# Screening point defects in crystals that contain nitrogen by change in volume per atom

We screen 8 point defects in crystals that contain nitrogen for a change in volume per atom of 6.670 %, with a tolerance of 0.100 %. Each calculation uses r2SCAN in the unnamed plane-wave code and treats a single candidate.

Known values of the distance to the site's neighbours, from earlier calculations, are listed for each candidate in the table.

\begin{tabular}{lrrr}
\hline
candidate & crystal structure & defect & mean distance to neighbours (Å) \\
\hline
HfNbCN & R3m & B-doped, cell of 28 atoms & 2.26 \\
TiSiN2O & Cc & Ge-doped, cell of 30 atoms & 1.81 \\
AlN & zinc blende & Mn-doped, cell of 54 atoms & 1.97 \\
Ti4C3N & Pm-3m & S-doped, cell of 32 atoms & 2.32 \\
Hf3TiC2N2 & P4mm & Se-doped, cell of 32 atoms & 2.51 \\
Ge2N2O & Cmc2\_1 & Si-doped, cell of 40 atoms & 1.71 \\
Nb2CN & Imm2 & Cl-doped, cell of 32 atoms & 2.40 \\
Ga6PN5 & Cm & Se-doped, cell of 24 atoms & 2.41 \\
\hline
\end{tabular}

Earlier results for point defects in crystals that contain nitrogen show that a larger distance to the site's neighbours mostly goes with a larger change in volume per atom. This trend guides the choice of candidates.

S-doped Ti4C3N is calculated first. The result is 3.434 %. The value lies below the target, so we move to a larger distance to the site's neighbours. Se-doped Ga6PN5 has 2.41 Å and gives 6.731 %. The target, 6.670 %, is thus met by this crystal. In total the search took two runs.